For CdCO3 (R-3c), we look for the biaxial strain in the (0001) plane at which the density equals 4.752 g/cm³ within a tolerance of 0.007 g/cm³. The answer is found by running rVV10 calculations in Quantum ESPRESSO 7.5 at several settings. Because runs are possible only at 0, +1.5, +3 and +4.5 %, any setting outside this list lies beyond what the data set can address.

The initial run is made at +3 % and gives 4.765 g/cm³. The result up to here was too high. Given that stretching a crystal usually lowers its density, the appropriate next setting was +4.5 %, and it gave 4.731 g/cm³. No setting met the tolerance. +3 % and +4.5 % are neighbouring settings whose results lie on either side of the target of 4.752 g/cm³, but neither comes close enough. The closer of the two is +3 %, with 4.765 g/cm³, and a straight line between the two results reaches the target at about +3.6 %.